# Which of the crystals of space group Fm-3m that contain oxygen has the wanted density

I search 8 crystals of space group Fm-3m that contain oxygen for a density of 6.2 g/cm³, allowing 0.1 g/cm³. One candidate at a time, I compute the density with PBEsol in VASP 6.6.1. Below is the mean atomic mass of every candidate, known before the search.

| candidate | mean atomic mass (u) |
|---|---|
| Sr2ZrFeO6 | 41.83 |
| Sr2HfFeO6 | 50.56 |
| Ba2ZnMoO6 | 53.20 |
| Sr2TiFeO6 | 37.49 |
| ZnWPb2O6 | 75.96 |
| SrHfRu2O6 | 56.42 |
| Sr2TiTaO6 | 50.01 |
| Ba2AlSbO6 | 51.94 |

Among crystals of space group Fm-3m that contain oxygen, a higher mean atomic mass has mostly gone with a higher density in earlier results, and this guides my choice.

My first choice is ZnWPb2O6, which gives 9.9 g/cm³.

Too high. I move to a lower mean atomic mass and choose Sr2ZrFeO6 (41.83 u), which gives 5.8 g/cm³.

Since that falls short, I pick Sr2TiTaO6, with the higher mean atomic mass of 50.01 u. Its result is 6.7 g/cm³.

After three runs, the results and the rule that guided the search place the wanted crystal at a mean atomic mass between 41.83 u and 50.01 u. None of the candidates I have not yet tried has a mean atomic mass in that range, so the search ends without a match. The closest result I obtained was that of Sr2ZrFeO6, at 5.8 g/cm³.